Which of the crystals of three elements has the wanted minimum direct gap

Target: a minimum direct gap of 1.70 eV, within 0.10 eV, among 14 crystals of three elements. Candidates are computed in turn with r2SCAN in VASP 6.6.1. From earlier calculations, the candidates have the following volumes per atom:

```
candidate              volume per atom (Å³)
Na3SbS4 (I-43m)                        23.0
AuSbS2 (R3m)                           24.9
TaFeSb (half-Heusler)                  17.3
BiSbSe4 (Cmcm)                         34.9
HfSiO4 (P2_1/c)                         9.9
Hf3Si3N8 (R3)                          11.6
YGaO3 (P6_3/mmc)                       12.4
Zn2PbS3 (P-3m1)                        19.3
TaVS5 (P2_1/m)                         27.3
Cs2HfI6 (Fm-3m)                        45.6
Y2Te2O (P-6m2)                         27.8
Li2SiO3 (Cmc2_1)                        9.7
ScIn2N3 (P3m1)                         15.2
WTeO6 (P6/mmm)                         14.6
```

Among crystals of three elements, those whose volume per atom is larger have mostly shown a smaller minimum direct gap in earlier results. The search uses this as a guide.

First candidate: Hf3Si3N8, with a minimum direct gap of 3.21 eV. This is too high. The next candidate should have a larger volume per atom. Zn2PbS3, at 19.3 Å³, gives 1.37 eV. A straight line through the two latest results reaches the target at a volume per atom of about 17.9 Å³. Next is TaFeSb, the closest left at 17.3 Å³, giving 1.72 eV. This crystal is the one the search was looking for.